Here the task is to pick, out of 9 films with (11-20) faces, one whose surface energy is 1.698 J/m², within 0.100 J/m². Each candidate is run separately with PBE in the unnamed code. Based on earlier calculations, the candidates have the following mean nearest-neighbour distance:

| candidate | crystal structure | film | mean nearest-neighbour distance (Å) |
|---|---|---|---|
| Nb2WCN2(11-20) | P3m1 | 8.8 Å | 2.137 |
| Ga3SbAs2(11-20) | P3m1 | 4.2 Å | 2.471 |
| Ni2Pd(11-20) | P-3m1 | 6.6 Å | 2.442 |
| MgZnSe2(11-20) | P3m1 | 8.3 Å | 2.463 |
| CaSb2O6(11-20) | P-31m | 10.6 Å | 2.016 |
| Ba3SbN(11-20) | P6_3/mmc | 7.6 Å | 2.819 |
| FeCoNi(11-20) | P3m1 | 6.3 Å | 2.400 |
| TiWCN(11-20) | P3m1 | 8.7 Å | 2.088 |
| Al3NiPt(11-20) | P3m1 | 6.2 Å | 2.469 |

Among films with (11-20) faces, a larger mean nearest-neighbour distance mostly goes with a lower surface energy, at least in earlier results. That is a useful guide here.

The first candidate is Al3NiPt(11-20), and its surface energy comes out as 1.487 J/m². That is too low, so a crystal with a smaller mean nearest-neighbour distance comes next: FeCoNi(11-20), whose mean nearest-neighbour distance is 2.400 Å. It gives 2.269 J/m². The last two results, joined by a straight line, reach the target at a mean nearest-neighbour distance of about 2.450 Å. So next is Ni2Pd(11-20), with 2.442 Å, giving 1.768 J/m². It falls within the tolerance, so the crystal has been found.